Which of 12 crystals that contain tantalum has a formation energy of -2.84 eV/atom, to within 0.10 eV/atom? We calculate the formation energy for one candidate at a time, using r2SCAN+rVV10 in the unnamed code.

Here is the mean nearest-neighbour distance of each candidate, as found in earlier calculations.

| candidate | structure | mean nearest-neighbour distance (Å) |
|---|---|---|
| Ta3WMo2 | P4/mmm | 2.78 |
| Ba2TiTaO6 | Fm-3m | 2.18 |
| TaPtSe4 | P2/m | 2.55 |
| Sr2TaBiO6 | Pmm2 | 2.09 |
| TaSnSe4 | P-3m1 | 2.65 |
| TaCo5 | C2/m | 2.44 |
| TaC | NiAs type | 2.27 |
| Na2TaNbO6 | R-3 | 2.05 |
| Ta2Mo2Te7Se | Pm | 2.72 |
| TaNbAg2O6 | R-3 | 2.07 |
| TaMo2S6 | C2/m | 2.41 |
| Ta2Re2Te7Se | P3m1 | 2.71 |

A helpful pattern from earlier results on crystals that contain tantalum is that a larger mean nearest-neighbour distance usually comes with a higher formation energy. We follow it when choosing.

First, TaNbAg2O6: the calculation gives -2.19 eV/atom.

Too high. Following the rule of thumb, we move to a smaller mean nearest-neighbour distance and try Na2TaNbO6 (2.05 Å), which gives -2.85 eV/atom.

This is close enough, so this crystal is our answer after two runs.